At which share of Sb replaced by As does BiSb (R3m) have a mean nearest-neighbour distance of 2.85 Å, within 0.01 Å? This is determined with PBEsol calculations in VASP. Runs are possible only at 0, 25, 50, 75 and 100 %.

Run 1 is at 50 %: 2.87 Å. The result exceeds the target. A second run at 0 %, to find the direction, gives 3.00 Å. Reversing direction to 100 % gives 2.83 Å. Next is 75 %, between 50 % and 100 %, which bracket the target. It gives 2.85 Å. The result lies within the tolerance, and no further runs are needed.